## Adjusting the maximum zone-centre phonon frequency without LO shift of SiSn (wurtzite) by varying the biaxial strain in the (0001) plane

To determine the biaxial strain in the (0001) plane at which SiSn (wurtzite) attains a maximum zone-centre phonon frequency without LO shift of 335.7 cm⁻¹, within 0.4 cm⁻¹, a series of TPSS calculations was carried out in VASP 6.6.1. Calculations are available only at -0.5, 0, +0.5 and +1 %, so the search is confined to these settings.

The first calculation, at 0 %, gives 340.9 cm⁻¹. The result lies above the target. To find out which way to go, a further run at -0.5 % was performed, which gives 344.3 cm⁻¹. Reversing direction, the calculation at +1 % gives 335.8 cm⁻¹. This is close enough to the target of 335.7 cm⁻¹, and the search ended after three runs.